### Identifying one of the crystals that contain zinc with a specified refractive index

Target for this search: a refractive index of 2.804, within 0.030, among 9 crystals that contain zinc. The candidates are calculated one by one with PBEsol in the unnamed code.

The band gap of each candidate is known from earlier calculations and is listed below.

```json
[
  {"candidate": "Zn6Se5S", "structure": "P31m", "band gap (eV)": 1.39},
  {"candidate": "ZnBe3Te4", "structure": "P-43m", "band gap (eV)": 1.81},
  {"candidate": "ZnBeTeSe", "structure": "Pmm2", "band gap (eV)": 1.41},
  {"candidate": "Zn6SeS5", "structure": "P31m", "band gap (eV)": 1.97},
  {"candidate": "ZnBeTe2", "structure": "P-4m2", "band gap (eV)": 1.62},
  {"candidate": "ZnAlGaO4", "structure": "R3m", "band gap (eV)": 1.90},
  {"candidate": "ZnS", "structure": "P6_3mc", "band gap (eV)": 2.12},
  {"candidate": "Zn2SeS", "structure": "Cm", "band gap (eV)": 1.67},
  {"candidate": "ScZnGaO4", "structure": "R3m", "band gap (eV)": 2.37}
]
```

Earlier results for crystals that contain zinc show that those with a larger band gap mostly have a lower refractive index. This trend guides the choice of candidates here.

First, ZnS was calculated, giving 2.462. As the value is too low, the search moved to a smaller band gap, choosing ZnBe3Te4 (1.81 eV). The calculation gave 2.811. This identifies the crystal in question, and no further candidates were examined.